### Screening crystals of space group Fm-3m for a target effective electron mass

Which of 11 crystals of space group Fm-3m has an effective electron mass of 0.50 mₑ within 0.01 mₑ? The effective electron mass is calculated with LDA in FLEUR, one candidate at a time. The structures had been relaxed with PBEsol before these calculations. Earlier calculations give the following values of band gap for the candidates.

```
candidate	band gap (eV)
Na3Sb	0.4
SrCaSn2O6	1.5
Ca2AlSbO6	2.7
Ba2TiPbO6	1.6
Mg2FeH6	1.7
Cs2AlAgF6	3.2
NaTi2BiO6	1.5
K2TaSbO6	2.5
LaNbPb2O6	1.5
Cs2AgBiBr6	1.0
Cs2MgZnF6	5.3
```

Previous results for crystals of space group Fm-3m link a larger band gap mostly to a larger effective electron mass, and the choice is based on this.

For the first candidate, SrCaSn2O6, the effective electron mass is 0.21 mₑ. Being too low, the result calls for a larger band gap. Ca2AlSbO6, with 2.7 eV, gives 0.34 mₑ. Too low. The next candidate has a larger band gap: Cs2AlAgF6, at 3.2 eV, gives 0.52 mₑ. After three runs, the search (target: 0.50 mₑ) ended without a match. The results and the guiding rule point to a band gap between 2.7 eV and 3.2 eV, yet no remaining candidate lies in that interval. The closest result was 0.52 mₑ, for Cs2AlAgF6.